Runs with EAM in LAMMPS were made to find the biaxial strain in the (001) plane at which CuAu (P4/mmm) had an in-plane stress of 1.250 GPa, within 0.100 GPa. Runs were possible only at the following settings: -1, -0.5, +0.5 and +1 %.

At -1 %, the first run gave -1.375 GPa.

The run left the value too low. As more stretching needs more tensile stress, the setting was moved to -0.5 %, and the result was -0.666 GPa.

From the last two runs, a linear estimate placed the target near +0.85 %. The nearest available setting, +1 %, gave 1.222 GPa.

The tolerance was met at this point, and the search ended.